At which strain along [1-100] under uniaxial stress does Bi2Sb2Te3Se3 (R3m) attain a volume per atom of 29.958 Å³ within 0.020 Å³? I address this question with PBE+D3(BJ) in VASP 6.6.1. The settings available to me were -2, -1, 0, +1 and +2 %, and I have no results in between.

I start at 0 % and obtain 29.766 Å³. At this point my result was too low. It is known that stretching a crystal usually gives it more volume, so the next setting I chose was +2 %, and it yielded 29.960 Å³. This matches the target of 29.958 Å³ within the tolerance, so I stopped the search after two runs.